### Going through crystals that contain niobium for one with the wanted elastic constant C44

Which of these 10 crystals that contain niobium has an elastic constant C44 of 171 GPa, give or take 5 GPa? We work through them one by one with PET-OMat-S runs in UPET. For a start, here is the formation energy of each candidate from earlier calculations.

| candidate | structure | formation energy (eV/atom) |
|---|---|---|
| ZrTa2Nb2WN6 | P-6 | -1.061 |
| Hf3NbC4 | Pm-3m | -0.901 |
| Nb4Sn3 | I4/mmm | -0.119 |
| Ti2NbCN2 | P3m1 | -1.298 |
| TaNbW2 | P4mm | -0.049 |
| TiNbCN | I4_1md | -1.070 |
| ScNbPb4 | I422 | 0.027 |
| Nb3V3Mn2 | R3m | -0.048 |
| NbAlCo2 | P4/mmm | -0.349 |
| NbNiWSi6 | I4mm | -0.277 |

For crystals that contain niobium, past results show formation energy and elastic constant C44 mostly moving in opposite directions: a higher formation energy, a lower elastic constant C44. That steers the search.

Nb3V3Mn2 goes first and gives 61 GPa.

Below target. Next is ZrTa2Nb2WN6, with a lower formation energy (-1.061 eV/atom). Result: 172 GPa.

That matches 171 GPa within the tolerance, so this is our crystal.